At which pressure does the mean nearest-neighbour distance of BN (P-6m2) come to 1.4462 Å, within 0.0005 Å? This question is addressed by vdW-DF-cx calculations performed with VASP. The settings considered here are limited to 0, 2, 4 and 8 GPa.

The first calculation, at 2 GPa, gives 1.4488 Å.

The present value is too high. Because pressure usually brings the atoms closer together, the appropriate next setting is 4 GPa, and this yields 1.4465 Å.

The target is reproduced within the tolerance, and the search terminates at this point.